The question was which of 11 films that contain selenium had an ionisation energy of 6.3 eV, within 0.1 eV. The ionisation energy was calculated for one candidate at a time with PBEsol in SIESTA. Earlier calculations had given the mean nearest-neighbour distance for each candidate, listed in the table below.

| candidate | crystal structure | film | mean nearest-neighbour distance (Å) |
|---|---|---|---|
| SnPbSe2(100) | P4/nmm | 4.3 Å | 2.816 |
| BaSe(001) | rock salt | 16.4 Å | 3.236 |
| TaSeN(010) | P2_1/c | 8.6 Å | 2.177 |
| Si4SeO7(110) | – | 12 Å, Se at the surface | 1.673 |
| Mg2GeSe3(11-20) | P-3m1 | 3.9 Å | 2.554 |
| GeSb2Te2Se2(10-11) | R-3m | 10.6 Å | 2.754 |
| ZnSe(110) | zinc blende | 8.1 Å | 2.423 |
| CdSnTeSe(11-20) | R3m | 6.4 Å | 2.753 |
| Ti3Sn3Se2S10(110) | – | 8 Å, Se at the surface | 2.421 |
| InCuSeS(11-20) | P3m1 | 8.0 Å | 2.390 |
| Zn3Te2Se(10-10) | – | 11 Å, Se at the surface | 2.527 |

In earlier results for films that contain selenium, those with a larger mean nearest-neighbour distance tended to have a lower ionisation energy. Candidates were chosen with this in mind. First, BaSe(001) was taken, giving an ionisation energy of 3.9 eV. To raise the value, TaSeN(010) was calculated next, its mean nearest-neighbour distance being 2.177 Å and thus smaller. The result was 5.9 eV. A candidate with a smaller mean nearest-neighbour distance was needed because the result was too low. Si4SeO7(110), with 1.673 Å, gave 6.5 eV. The search stopped at this point. Its guiding rule, applied to the results obtained so far, pointed to a mean nearest-neighbour distance between 1.673 Å and 2.177 Å. No untried candidate had a mean nearest-neighbour distance in that interval. The nearest value found was 6.5 eV, for Si4SeO7(110).